## Candidates among crystals that contain carbon with a prescribed effective hole mass

Calculations with PBEsol in VASP, performed for one candidate at a time, were used to find which of 10 crystals that contain carbon has an effective hole mass of 0.12 mₑ, within 0.01 mₑ.

Values of the minimum direct gap from earlier calculations are available for all candidates and are collected in the table below.

```
candidate	structure	minimum direct gap (eV)
CaZnC2O6	R-3	4.93
YAlCO	P6_3mc	2.11
Si5PbC6	P31m	2.46
Sr6GeCO2	Imm2	0.74
Si8GeSnC10	R3m	2.41
HfSi2C3	P6_3mc	0.90
B2CS	R3m	2.78
GePbC2	P-4m2	0.43
Si5SnC6	P31m	2.30
Si3GeC4	Cm	2.68
```

In earlier results for crystals that contain carbon, those with a larger minimum direct gap were mostly found to have a larger effective hole mass, and the candidates were selected accordingly. With B2CS as the first candidate, the effective hole mass is 0.41 mₑ. Being too high, the value calls for a smaller minimum direct gap. For YAlCO, with 2.11 eV, the result is 0.63 mₑ. For YAlCO, the value departs from the target despite the rule of thumb, showing that the minimum direct gap is not all that matters. We proceeded with the search. Next, HfSi2C3 was chosen for its smaller minimum direct gap of 0.90 eV, since the previous value was too high. It yields 0.46 mₑ. With the value above the target, we turned to GePbC2, whose minimum direct gap is smaller at 0.43 eV, giving 0.12 mₑ. Accordingly, this is the crystal being sought, found after four runs.